At what biaxial strain in the (010) plane does the minimum direct gap of TaNbO5 (Pmc2_1) come to 4.547 eV, within a tolerance of 0.007 eV? This is settled by calculations at the HSE06@PBE level in GPAW. The crystal structures had previously been relaxed with PBEsol. Calculations are, however, available only at -1.2, 0, +1.2 and +2.4 %, so the answer must be drawn from these settings alone.

At 0 %, the calculation yields 4.591 eV. To learn how the value responds, a second calculation is carried out at -1.2 %, the first having come out too high. It yields 4.642 eV.

Drawing a straight line through the two most recent results, one expects the target at roughly +1.0 %. At +1.2 %, the nearest available setting, the value is 4.546 eV. With the target met to within the tolerance, nothing further is required.